Take Al6Cu3Pt (Pm). Which strain along [001] under uniaxial stress gives it a volume per atom of 14.88 Å³, to within 0.02 Å³? We'll find out by running PET-MAD-S 1.6 in UPET. The choices are -2, -1, 0, +1 and +2 %. Those are the only settings we can run.

At 0 %, the result is 14.97 Å³. That's our starting point.

So far the value is too high. We know that stretching a crystal usually gives it more volume. So the next setting is -1 %. It gives 14.88 Å³. That is close enough to 14.88 Å³. The search is done after two runs.